Finding the biaxial strain in the (0001) plane that gives CrNiAs2 (P-3m1) the density we want

At which biaxial strain in the (0001) plane does CrNiAs2 (P-3m1) reach a density of 7.152 g/cm³, within 0.006 g/cm³? We answer that by running PET-OMat-S calculations in UPET. Keep in mind that the choices are -0.5, 0, +0.5 and +1 %. We can't do a run at any other setting.

The first run, at 0 %, gives 7.189 g/cm³.

So far the result is too high. The physics helps here: stretching a crystal usually lowers its density. Following that, we pick +0.5 %, which comes out at 7.151 g/cm³.

That lands inside the tolerance around the target of 7.152 g/cm³, so we stop.

To hit 7.152 g/cm³ exactly, interpolation between the runs suggests about +0.487 %.